# Locating a target minimum direct gap among crystals of four elements

Among 13 crystals of four elements, one with a minimum direct gap of 2.1 eV, within 0.1 eV, is sought. Candidates are calculated one at a time with revPBE+D3(BJ) in CP2K 2026.2. The geometries come from an earlier relaxation with PBEsol.

For all candidates, the mean atomic mass is known in advance:

| candidate | mean atomic mass (u) |
|---|---|
| Al3Cu2AgO6 (C2/m) | 34 |
| La4InCuO8 (C2/m) | 62 |
| AlGaIn2S6 (P-6m2) | 52 |
| La2AlGaO6 (I4/m) | 47 |
| AlInBAs3 (Imm2) | 63 |
| GaCu2BS4 (I-4) | 42 |
| Cu2Ag2TeO6 (C2/m) | 51 |
| Sr3ZnHF7 (Amm2) | 39 |
| La4GaCuO8 (C2/m) | 58 |
| La4AlCuO8 (C2/m) | 55 |
| RbNaCO3 (P3m1) | 28 |
| AlGaCu2O4 (P-3m1) | 36 |
| Ba5In4Te4S7 (Imm2) | 94 |

Since earlier results for crystals of four elements mostly pair a higher mean atomic mass with a smaller minimum direct gap, the search is steered accordingly.

1. Starting with Cu2Ag2TeO6, the result is 0.8 eV.
2. The result is too low, which points to a lower mean atomic mass. The next candidate is therefore Al3Cu2AgO6, with a mean atomic mass of 34 u, and it gives 2.1 eV.

This crystal matches the target, and the search ends here.